### MgSe (wurtzite): control of the lattice parameter c by variation of the share of Se replaced by S

Runs at different values of the share of Se replaced by S were performed with PBEsol in VASP in order to bring the lattice parameter c of MgSe (wurtzite) to 6.7808 Å, within 0.0010 Å. The settings accessible to the calculations are restricted to 0, 2.78, 4.17 and 6.25 %.

The search is started at 2.78 %, which yields 6.7698 Å. The result falls short of the target. The direction of change cannot be inferred from one run alone, so a second run is made at 6.25 %. It gives 6.7592 Å. The direction of the last step proved wrong. A calculation at 0 %, on the other side, gives 6.7810 Å. The target value, 6.7808 Å, is thus reached within the tolerance, and the search was stopped. Interpolating between the results, a value of exactly 6.7808 Å corresponds to a setting of approximately 0.05 %.